We searched among 10 crystals that contain zirconium for one with a band gap of 2.77 eV, within 0.10 eV, calculating the band gap with PBE in Quantum ESPRESSO 7.5 for one candidate at a time.

The table below lists the formation energy of each candidate, as known from earlier calculations.

| candidate | formation energy (eV/atom) |
|---|---|
| ZrNb2Ru2N5 (Imm2) | -0.5209 |
| ZrHfTi2Se8 (Pm) | -1.1093 |
| ZrSiGe2O8 (C2) | -2.2727 |
| Zr2Nb3CN4 (Immm) | -1.1728 |
| Zr2HfTiO8 (Amm2) | -3.2338 |
| SrZrO3 (cubic perovskite) | -3.2132 |
| ZrWTe8 (P422) | -0.2626 |
| ScZr2HfCu4Si8 (I4mm) | -0.4843 |
| CaZrAl2O6 (I-42m) | -3.0086 |
| Sr2ZrHfO6 (Pmm2) | -3.3010 |

Among crystals that contain zirconium, earlier results indicate that a higher formation energy is mostly accompanied by a smaller band gap. This relation was used to select the next candidate. The first candidate, ZrHfTi2Se8, gives a band gap of 0.33 eV. As the value lies below the target, the search continued with CaZrAl2O6, which has a lower formation energy of -3.0086 eV/atom and gives 2.76 eV. The crystal thus meets the target of 2.77 eV within the tolerance and is the one the search was aimed at.